The question is at which pressure the lattice parameter a of FeNi (P4/mmm) reaches 2.459 Å, within 0.001 Å. Calculations with EAM in LAMMPS are used to answer it. Calculations could be carried out only at the following settings: 0, 2, 4 and 8 GPa.

The first run, at 0 GPa, gave 2.473 Å.

Since the value so far is too high and pressure usually shortens the lattice parameters, the search continued with 4 GPa. This run gave 2.460 Å.

The target is thus met within the tolerance, and the search concludes.